The strain along [11-20] under uniaxial stress at which Al3As2P (P3m1) reaches a chosen mean nearest-neighbour distance

At which strain along [11-20] under uniaxial stress does the mean nearest-neighbour distance of Al3As2P (P3m1) come to 2.4180 Å, within 0.0008 Å? This is determined here with PBE calculations carried out in GPAW 26.7.0. For this question, the available settings are -3, -2, -1 and 0 %. Runs at any setting in between cannot be made.

The search begins at 0 %, where the result is 2.4327 Å. Stretching a crystal usually moves its atoms apart, as is known from physics. With the current value too high, this fixes the side on which the next setting lies, and -1 % was therefore run. Its result was 2.4276 Å. A straight line through the last two results reaches the target at about -2.9 %. The nearest available setting is -3 %, which gives 2.4176 Å. With this result the target of 2.4180 Å is met within the tolerance, and the search ends.